Finding a crystal with a given formation energy among crystals of four elements

The search covers 9 crystals of four elements. Sought: a formation energy of -0.3698 eV/atom within 0.0400 eV/atom, calculated with LDA in Quantum ESPRESSO 7.5, one candidate per run.

Listed below, the mean atomic mass of every candidate, known beforehand.

```
candidate     structure  mean atomic mass (u)
ZrHfNb2W2          Pmma                137.20
ZnSiAsP             R3m                 49.84
Al3Ga5As5P3        P3m1                 56.07
Ga2InSb2As        I-4m2                 95.45
MgGeAsP      I2_12_12_1                 50.71
CaMoS2Cl          I-4m2                 47.12
Al3SbAsP           Imm2                 51.43
Mg2GePBr3        P4/mmm                 55.99
AgAuSeS             R3m                103.97
```

For crystals of four elements, mean atomic mass and formation energy have mostly risen together in earlier results: a higher mean atomic mass, a higher formation energy. Candidates are picked accordingly.

The first candidate, Mg2GePBr3, gives -1.0025 eV/atom. A higher mean atomic mass should raise the result. Candidate AgAuSeS (103.97 u) gives 0.1081 eV/atom. The result is too high. The next candidate is Al3Ga5As5P3, with a lower mean atomic mass of 56.07 u. It gives -0.3952 eV/atom. That matches the target within tolerance. The search ends with this crystal.